This exercise finds the strain along [001] under uniaxial stress giving Si2GeO6 (C222) a minimum direct gap of 4.61 eV, within 0.01 eV. All runs are PBEsol calculations in VASP 6.6.1. Only the settings -0.8, 0, +0.8 and +1.6 % are available for runs.

A first run at 0 % returns 4.65 eV. The result exceeds the target. A second run at +1.6 % is needed to see the trend, and it yields 4.58 eV. From the last two runs, a linear estimate gives roughly +0.91 %. The nearest setting is +0.8 %, with a result of 4.62 eV. The result lies within the tolerance, and the target of 4.61 eV is met after three runs.